**Target density of BeTe (zinc blende) and the corresponding pressure**

A density of 6.67 g/cm³, within 0.09 g/cm³, was sought for BeTe (zinc blende) by varying the pressure. All runs were performed with r2SCAN in the unnamed code. The settings available for the runs are limited to -2, -1, 0, 0.9, 2.1, 4.5, 9, 15, 22.5 and 30 GPa.

At 0 GPa, the first calculation yielded 5.01 g/cm³. Because pressure raises the density, a value that is too low indicates on which side the next setting should lie. Accordingly, 15 GPa was tried, with a result of 5.99 g/cm³.

A straight line through the last two runs reaches the target at about 25.41 GPa. The nearest available setting, 22.5 GPa, gave 6.36 g/cm³. By a linear estimate, the target is reached at about 28.78 GPa. The run at the nearest setting, 30 GPa, yielded 6.69 g/cm³. This lies within the tolerance, and the search was ended after four runs.